Here it is shown how the pressure can be found at which the mean nearest-neighbour distance of Al3In3Sb3As2P (Cm) equals 2.5504 Å to within 0.0010 Å. Each run is a calculation with PBEsol in VASP. Runs are restricted to a fixed set of settings, namely 0, 0.5, 1, 1.5 and 2 GPa.

At 1.5 GPa, the first run gives 2.5427 Å. The result obtained so far is too low. This can be corrected by using the fact that pressure usually brings the atoms closer together. On that basis 1 GPa is chosen, giving 2.5498 Å. The target is therefore met within the tolerance, and the search ends here after two runs.